The aim is to find which of 10 films with (0001) faces has a surface energy of 2.03 J/m², to within 0.06 J/m². The surface energy is calculated for one candidate at a time with r2SCAN in VASP.

The candidates and their mean nearest-neighbour distance, as obtained in earlier calculations, are tabulated below.

| candidate | crystal structure | film | mean nearest-neighbour distance (Å) |
|---|---|---|---|
| LiZn3(0001) | P6_3/mmc | 4.3 Å | 2.65 |
| Ag(0001) | P6_3/mmc | 4.7 Å | 2.91 |
| Zr(0001) | P6/mmm | 5.2 Å | 2.90 |
| ScSn3(0001) | P6_3/mmc | 11.3 Å | 3.12 |
| Ge3N4(0001) | P6_3/m | 7.7 Å | 1.79 |
| Ti3N2(0001) | R-3c | 4.8 Å | 1.94 |
| Y2O3(0001) | P-3m1 | 5.8 Å | 2.28 |
| HfTi3(0001) | P6_3/mmc | 7.0 Å | 2.84 |
| Ti3Sn(0001) | P6_3/mmc | 4.7 Å | 2.77 |
| In2O3(0001) | R-3c | 7.3 Å | 2.07 |

Previous results show a tendency, within films with (0001) faces, for a larger mean nearest-neighbour distance to go with a lower surface energy. This informs the order in which candidates are examined.

The search starts with LiZn3(0001), which gives 0.84 J/m². With the value below the target, a candidate with a smaller mean nearest-neighbour distance is needed, and Ti3N2(0001) (1.94 Å) gives 2.99 J/m². Drawing a straight line through the two latest results gives a mean nearest-neighbour distance of about 2.26 Å. Y2O3(0001), with 2.28 Å, is the nearest of those remaining and gives 0.90 J/m². A straight line through the two most recent results gives an estimated mean nearest-neighbour distance of 2.10 Å for the target. In2O3(0001), whose mean nearest-neighbour distance of 2.07 Å is the nearest available, gives 1.29 J/m². On the basis of the search rule and the values obtained, the required mean nearest-neighbour distance lies between 1.94 Å and 2.07 Å. None of the candidates not yet calculated has a mean nearest-neighbour distance in this interval, and the search therefore stops here. The nearest value obtained was 1.29 J/m², for In2O3(0001).